**Setting the band gap of Mg2Al3InO8 (Cm) through control of biaxial strain in the (100) plane**

Calculations with PBEsol in VASP serve to establish the biaxial strain in the (100) plane at which Mg2Al3InO8 (Cm) attains a band gap of 3.16 eV, within 0.01 eV. The available runs are restricted to the settings -2.4, -1.6, -0.8 and 0 %.

The initial run is made at 0 % and gives 2.96 eV. Because the initial run was made at the extreme setting and its value was too low, the search could continue in one direction only. At −0.8 % the value is 3.03 eV. A straight line through the last two runs reaches the target at about −2.29 %. The nearest available setting is −2.4 %, which gives 3.18 eV. The target is bracketed by the runs at −2.4 % and −0.8 %. The next run, at −1.6 %, gives 3.11 eV. Neither −2.4 % nor −1.6 %, which are neighbours among the available settings, gives a result within the tolerance, although the target of 3.16 eV lies between them. The nearest is −2.4 % with 3.18 eV. Interpolating linearly, the target would be reached at about −2.17 %.